**Selecting crystals that contain barium by electronic permittivity**

Among 11 crystals that contain barium, the one sought has an electronic permittivity of 6.499, allowing 0.080. Its electronic permittivity is obtained candidate by candidate with LDA in VASP 6.6.1. Each candidate's minimum direct gap, taken from earlier calculations, is shown in the following table.

```
candidate,structure,minimum direct gap (eV)
BaLiH3,cubic perovskite,2.41
Ba2CaMoO6,I4/m,2.30
BaCaTi2O6,I-42m,1.96
BaAgTeF,P4/nmm,1.59
BaCa2Sb2,P-3m1,1.32
BaNaZrTaO6,F-43m,2.64
BaTiO3,Amm2,2.18
BaHI,P4/nmm,2.21
BaTiO3,P4mm,2.01
BaS,NiAs type,2.16
BaSrO2,R-3m,2.29
```

Earlier results for crystals that contain barium show that those with a larger minimum direct gap mostly have a lower electronic permittivity. This guides the choice among the candidates.

The search opens with BaAgTeF, whose electronic permittivity comes out as 6.824.

Since the result exceeds the target, BaCaTi2O6 follows, its minimum direct gap being larger at 1.96 eV. The result is 6.555.

With this result, the crystal sought has been found, and the search stops after two runs.